Among 15 crystals that contain titanium, the aim was a formation energy of -0.89 eV/atom to within 0.04 eV/atom. Each candidate was calculated in turn with PET-OMat-S in UPET.

The mean nearest-neighbour distance of each candidate was known from earlier calculations:

| candidate | structure | mean nearest-neighbour distance (Å) |
|---|---|---|
| TiCrC2 | P4/mmm | 2.107 |
| Zr2TiN3 | C2/m | 2.214 |
| Ti2Mo2CN3 | P3m1 | 2.160 |
| Ti2SiC | Pmn2_1 | 2.182 |
| Ti3Ge | Pm-3n | 2.597 |
| TiTa2Nb2WN6 | P-6 | 2.074 |
| TiV2MoN4 | P3m1 | 2.093 |
| BaTiAg2S4 | I222 | 2.462 |
| Ti2SiC | R-3m | 2.268 |
| Hf2TiC3 | Cmmm | 2.243 |
| Ti6SiSnB | P-6 | 2.523 |
| TiAgGe | I4/mmm | 2.604 |
| TiNbCrN3 | P3m1 | 2.101 |
| Ti2N | P-31m | 2.093 |
| Ti4MoN5 | P-6m2 | 2.135 |

We relied on a trend seen earlier for crystals that contain titanium, where those with a larger mean nearest-neighbour distance mostly also had a higher formation energy.

For the first candidate, Ti4MoN5, the formation energy came out as -1.32 eV/atom. The result was below the target, so Ti2SiC (R-3m) came next, at a larger mean nearest-neighbour distance of 2.268 Å. It gave -0.74 eV/atom. A linear estimate from the last two results gave a mean nearest-neighbour distance of about 2.234 Å. The closest remaining candidate was Hf2TiC3 (2.243 Å), which gave -0.91 eV/atom. With this result the crystal was identified, and the search was complete.